Question: which of 8 sheets that contain antimony has an ionisation energy of 5.616 eV, within 0.030 eV? Method: r2SCAN+rVV10 in VASP, one candidate per run. Earlier calculations give the band gap of each candidate. They are listed below.

```
candidate,form,band gap (eV)
Bi4Sb2Te8S,2 layers,0.7
MnSb2F12,2 layers,2.5
Sb4Se3S3,single layer,0.8
Ge2Sb2Se5,2 layers,0.4
SnSb2Te4,2 layers,0.5
Sb4Te3Se3,2 layers,0.3
BiSb5Te6Se3,single layer,0.8
BiSbTeSe2,2 layers,0.9
```

Earlier data on sheets that contain antimony link the band gap to the ionisation energy. A larger band gap there mostly means a higher ionisation energy. This directs the search.

1. The first candidate is MnSb2F12. Its ionisation energy comes out at 8.482 eV.
2. This is too high. A crystal with a smaller band gap is next: BiSb5Te6Se3, with 0.8 eV. It gives 5.175 eV.
3. Linear estimate from the last two results: band gap of about 1.0 eV. Nearest remaining candidate: BiSbTeSe2, at 0.9 eV. Result: 5.620 eV.

The crystal meets the target. No further candidates are needed.